**Selection of a crystal by bulk modulus among crystals that contain indium**

This section searches 10 crystals that contain indium for a bulk modulus of 46.1 GPa, within 4.0 GPa. Calculations are done individually with UPET, using PET-OMAD-S.

Values of formation energy for each candidate, from earlier calculations, are listed below.

| candidate | formation energy (eV/atom) |
|---|---|
| Al2InAs2N (I-4m2) | -0.35 |
| InAlSb2 (R3m) | -0.08 |
| ScAlInN3 (Cc) | -1.08 |
| AlIn2P3 (I-4m2) | -0.31 |
| In8AsP7 (Fmm2) | -0.20 |
| Al2In2Sb3P (R3m) | -0.11 |
| YSc2AlGaIn3N8 (Cm) | -0.80 |
| AlIn5As3P3 (P3m1) | -0.23 |
| Al2InSbP2 (I-4m2) | -0.26 |
| AlIn4Sb4As (R-3m) | 0.00 |

Among crystals that contain indium, a higher formation energy has mostly been found together with a lower bulk modulus in earlier results. This trend is used to select candidates.

The first candidate is AlIn5As3P3. Its bulk modulus comes out as 61.2 GPa.

The result exceeds the target. The next candidate has a higher formation energy: Al2In2Sb3P (-0.11 eV/atom), which gives 50.2 GPa.

A straight line through the last two results puts the target at a formation energy of about -0.07 eV/atom. Of the remaining candidates, InAlSb2 comes nearest (-0.08 eV/atom), and it gives 47.0 GPa.

This meets the target of 46.1 GPa, so the search ends with this crystal after three runs.